# Solution: tuning the volume per atom of Ti4Al7Co (Imm2) through the biaxial strain in the (001) plane

Here I determine the biaxial strain in the (001) plane at which Ti4Al7Co (Imm2) reaches a volume per atom of 14.41 Å³, within 0.05 Å³, by calculation with PBE in VASP. I can only carry out calculations at -4.5, -3, -1.5 and 0 % and at no other setting.

A first run at 0 % yields 15.37 Å³. The result is too high. I know that stretching a crystal usually gives it more volume, so the next setting is -1.5 %. It gives 15.06 Å³. From the last two points, a straight line gives roughly -4.6 %. The closest setting I can use is -4.5 %, and it gives 14.42 Å³. That is close enough to the target of 14.41 Å³, and I stop.